Which of 9 crystals that contain manganese has a mean nearest-neighbour distance of 2.4748 Å, within 0.0300 Å? Candidates were calculated one at a time with PBEsol in VASP 6.6.1. The candidates, with their mean atomic mass as already known:

| candidate | mean atomic mass (u) |
|---|---|
| SrMnBi2 (P4/nmm) | 140.1 |
| Sr2MnNiO6 (P4/mmm) | 38.5 |
| MnCo4Ni3 (P-4m2) | 58.3 |
| NaMnF4 (Cmmm) | 25.7 |
| Mg2TiMnO6 (P4/mmm) | 24.7 |
| Mn2NiS4 (spinel) | 42.4 |
| MnSe (R-3m) | 67.0 |
| TaMnFe4 (P-6m2) | 76.5 |
| CaMn2As2 (P-3m1) | 60.0 |

The choice was guided by earlier results for crystals that contain manganese, in which a higher mean atomic mass mostly went with a larger mean nearest-neighbour distance.

NaMnF4 came first and gave a mean nearest-neighbour distance of 1.9545 Å. This was too low, so a crystal with a higher mean atomic mass came next: MnSe, whose mean atomic mass was 67.0 u. It gave 2.6487 Å. Drawing a straight line through the last two results gave a mean atomic mass of about 56.7 u. MnCo4Ni3, at 58.3 u, was closest among those left and gave 2.4328 Å. By a straight line through the last two points, the target lay at a mean atomic mass of about 60.0 u. Among the remaining candidates CaMn2As2 was nearest (60.0 u) and gave 2.4735 Å. Its result matched 2.4748 Å within the tolerance, which made it the crystal looked for.